We have 10 crystals that contain scandium. We want one with a mean nearest-neighbour distance of 2.5073 Å, give or take 0.0300 Å. Each candidate is calculated in turn, using PBE in the unnamed plane-wave code.

The table below lists the mean atomic mass of each candidate. These values are already known.

| candidate | structure | mean atomic mass (u) |
|---|---|---|
| Sc3SnB | Pm-3m | 53 |
| Sc4AlInN6 | C2/m | 34 |
| Sc3InC | Pm-3m | 52 |
| LuYSc2O6 | P4/mmm | 45 |
| MgScBiSb | P4/nmm | 100 |
| LaScAl2O6 | P-3m1 | 33 |
| ScZn2Ru | Heusler | 69 |
| Li2ScAlO4 | P-3m1 | 19 |
| ScZn2SbO6 | Fm-3m | 39 |
| Sc8Al2GaInN12 | P-1 | 32 |

In earlier results for crystals that contain scandium, mean atomic mass and mean nearest-neighbour distance mostly rise together. So we pick candidates by their mean atomic mass.

We begin with Sc8Al2GaInN12. Its calculated mean nearest-neighbour distance is 2.1850 Å. Since the value is too low, a crystal with a higher mean atomic mass is chosen next. This is Sc3SnB, with 53 u, and it gives 2.5196 Å. So this is the crystal that matches the target of 2.5073 Å. The search ends.